**Looking for a target formation energy among crystals that contain hafnium**

This search goes through 11 crystals that contain hafnium to find one with a formation energy of -0.6666 eV/atom, within 0.0900 eV/atom. The formation energy is calculated for one candidate at a time, using r2SCAN in VASP. Earlier calculations give the mean nearest-neighbour distance for each candidate:

| candidate | structure | mean nearest-neighbour distance (Å) |
|---|---|---|
| Hf3Nb4C3N4 | Cm | 2.209 |
| HfTi2CN2 | P3m1 | 2.166 |
| Ba2HfGeO6 | P4/mmm | 2.138 |
| HfPbSO2 | P4/mmm | 2.322 |
| ZrHf5S2 | C2 | 2.442 |
| Hf2TaC3 | C2/m | 2.266 |
| ZrHfGe2O6 | Pmm2 | 2.045 |
| ZrHfSi2O8 | Imm2 | 1.803 |
| Hf5Si4N | R-3m | 2.562 |
| ZrHf3Ga2 | Fmm2 | 2.785 |
| HfTa7N8 | Cmmm | 2.183 |

In earlier results for crystals that contain hafnium, the crystals with a higher formation energy were mostly the ones with a larger mean nearest-neighbour distance, so we use the mean nearest-neighbour distance to guide the search.

Starting with Ba2HfGeO6, we get -3.0637 eV/atom.

That is too low. The next candidate, ZrHf3Ga2, has a larger mean nearest-neighbour distance (2.785 Å) and gives -0.4834 eV/atom.

That is too high, so we pick a crystal with a smaller mean nearest-neighbour distance next: Hf5Si4N, whose mean nearest-neighbour distance is 2.562 Å. It gives -0.7157 eV/atom.

The result falls inside the tolerance, so this crystal is the one we were after.